The aim is to find the biaxial strain in the (001) plane that brings the density of NbW3SeS7 (Pm) to 8.0 g/cm³ with a tolerance of 0.1 g/cm³. Calculations are carried out at the GFN1-xTB level in tblite 0.8.0. The search is restricted to the discrete settings -2, -1, 0, +1 and +2 %.

Starting at 0 %, we obtain 7.7 g/cm³.

The present value is too low. Because stretching a crystal usually lowers its density, the appropriate next setting is -2 %, and this yields 8.0 g/cm³. Agreement with 8.0 g/cm³ is thus achieved within the tolerance, concluding the search after two runs.